Which pressure puts the mean nearest-neighbour distance of In2Ge2O7 (C2/m) at 1.8083 Å, within 0.0007 Å? Calculations with PET-MAD-S 1.6+D3(BJ) in UPET settle it. Runs are only available at 0, 1.5, 3 and 6 GPa.

The first run, at 0 GPa, gives 1.8124 Å. Since pressure usually brings the atoms closer together and the value so far is too high, 3 GPa is the next setting to try. It gives 1.8048 Å. Drawing a straight line through the last two results gives about 1.6 GPa. At 1.5 GPa, the closest setting, the result is 1.8085 Å. Close enough to 1.8083 Å, so that ends the search after three runs.